The aim of this series of runs is to find the biaxial strain in the (0001) plane at which the band gap of Al4TeSe2S (P3) reaches 1.267 eV, within 0.010 eV. Each run is an optB88-vdW calculation in SIESTA 5.4.2. Structural relaxation was done in a separate, earlier step with PBE+D3(BJ), and the values here were computed on the resulting structures. Calculations in this data set can be run only at -1, 0, +1 and +2 %, and no intermediate settings are available.

At +1 %, the starting point, the calculation yields 1.134 eV. The value is below the target. Since one run alone does not tell in which direction to go, a second one follows at 0 %, giving 1.202 eV. Drawing a straight line through the two most recent results puts the target at about -1.0 %. The closest setting that can be used is -1 %, which gives 1.271 eV. This meets the target of 1.267 eV within the tolerance, and the search stopped after three runs in total.